## The transverse strain of MnCo (WC type) as a function of strain along [0001] under uniaxial stress

This section follows a search for the strain along [0001] under uniaxial stress at which the transverse strain of MnCo (WC type) equals -0.41 % within 0.05 %, using PET-MAD-S 1.6 in UPET. Runs exist for -3, -1.5, +1.5 and +3 % and for no other settings, so the question has to be answered on this grid.

The search begins at +1.5 %, where the value is -0.26 %.

As a crystal that is stretched in one direction usually shrinks across it, and the present value is too high, the search moves towards +3 %. With this setting we obtain -0.50 %. Since +1.5 % and +3 % are adjacent settings and the target of -0.41 % lies between their results, the search cannot be refined any further. Neither result is within the tolerance. We report +3 % as the closer one, with -0.50 %. Drawing a straight line between the two results, the target would be reached at about +2.4 %.